### Searching crystals of three elements for a target electronic permittivity

The question is which of 15 crystals of three elements has an electronic permittivity of 3.700, within 0.200. The electronic permittivity is calculated with r2SCAN+D3(BJ) in the unnamed code, one candidate at a time. The following values of the band gap were calculated earlier. There is one per candidate.

| candidate | band gap (eV) |
|---|---|
| BaTiF6 (R-3m) | 5.05 |
| ScAuO2 (R-3m) | 2.20 |
| SrClF (P4/nmm) | 6.49 |
| LiTaO3 (cubic perovskite) | 2.87 |
| AlBiO3 (R3c) | 3.43 |
| CuBSe2 (I-42d) | 1.68 |
| ScInN2 (Pmn2_1) | 1.91 |
| HfSiS4 (I4_1/amd) | 2.06 |
| HfGe5N8 (I-4) | 2.00 |
| SrSiO3 (cubic perovskite) | 3.92 |
| AlAgO2 (R-3m) | 1.89 |
| CaTiO3 (R3c) | 3.18 |
| GaBP2 (Cm) | 1.18 |
| YAl3O6 (R3) | 5.94 |
| BSbO4 (I4_1/amd) | 2.51 |

Candidates are chosen with one trend in mind. In earlier results for crystals of three elements, those with a larger band gap mostly show a lower electronic permittivity. The first candidate is HfSiS4. Its electronic permittivity comes out as 7.582. This lies above the target. Next is BaTiF6, whose band gap is larger, at 5.05 eV. Its result is 2.545. A straight line through the last two results puts the target at a band gap of about 4.36 eV. Of the crystals left, SrSiO3 comes nearest, with 3.92 eV. It gives 3.663. The result is within the tolerance of the target. This crystal is the answer, found after three runs.